Let's find which pressure brings the lattice parameter c of ZrTaN2 (P3m1) to 5.9850 Å, within 0.0005 Å. The calculations use optB88-vdW in CP2K. Runs exist for 0, 1.5, 3, 4.5 and 6 GPa. Those are the only settings we can pick from.

So first we try 1.5 GPa. That gives 5.9906 Å. The current value is too high. It is known that pressure usually shortens the lattice parameters. Following that, the next setting is 4.5 GPa, with a result of 5.9848 Å. Since this is within the tolerance of the target value, there is no need for another run.